**The effective electron mass of crystals of four elements and the search for a target value**

The question is which of 9 crystals of four elements reaches an effective electron mass of 0.95 mₑ, to within 0.03 mₑ. Each candidate is calculated in turn using AM05 in SIESTA. The calculations used crystal structures that had been relaxed beforehand with PBEsol.

The table below lists the band gap of every candidate, taken from earlier calculations.

| candidate | structure | band gap (eV) |
|---|---|---|
| KYCdAs2 | Cmc2_1 | 0.69 |
| RbKAs2F12 | P-1 | 5.13 |
| Mg3Cd3Se2S4 | Cm | 0.59 |
| BaZr2PbO6 | Amm2 | 3.31 |
| Ba3SrSn4O12 | Pmm2 | 1.01 |
| Sr3Zr2TiO9 | Cmmm | 2.50 |
| KTlAs2F12 | P-1 | 4.68 |
| YSc2InN4 | Pmm2 | 0.62 |
| MgAlGaO4 | Imma | 3.93 |

The next candidate was chosen using a trend from earlier results for crystals of four elements: a larger band gap mostly goes with a larger effective electron mass.

For the first candidate, KYCdAs2, the result is 0.34 mₑ. Since the value is too low, the next candidate is KTlAs2F12, with a larger band gap of 4.68 eV. Its result is 0.95 mₑ. This crystal is therefore the one the search was looking for.